## Picking, from films with (110) faces that contain indium, a crystal with a chosen surface energy

Using UPET and PET-MAD-S 1.6, the surface energy of 12 films with (110) faces that contain indium is calculated candidate by candidate until one reaches 0.604 J/m² within 0.030 J/m². For each candidate, the mean nearest-neighbour distance from earlier calculations is listed here.

```
candidate,crystal structure,film,mean nearest-neighbour distance (Å)
Cs2InAgF6(110),Fm-3m,6.4 Å,2.2749
YScInN3(110),I4mm,7.0 Å,2.2498
Y2Sc2InN5(110),I4/mmm,9.5 Å,2.2544
In2Si2O7(110),C2/m,10.5 Å,1.7181
AlInP2(110),I-42d,8.0 Å,2.3868
GaInS3(110),C2/m,11.0 Å,2.2972
InAs(110),rock salt,8.0 Å,2.6971
Sc3AlInN5(110),I4mm,4.5 Å,2.0868
AlInCu(110),Fmmm,8.8 Å,2.5195
LiIn(110),CsCl type,4.7 Å,2.9900
InAlN2(110),I-42d,10.0 Å,1.9181
MgIn(110),P4/mmm,18.3 Å,3.1408
```

Here we rely on earlier results for films with (110) faces that contain indium, in which a larger mean nearest-neighbour distance mostly goes together with a lower surface energy.

1. We begin with InAlN2(110) and obtain 1.935 J/m².
2. To bring the value down, MgIn(110) is calculated (mean nearest-neighbour distance 3.1408 Å, larger): 0.616 J/m².

Here we have found the crystal in question, and no further run is needed.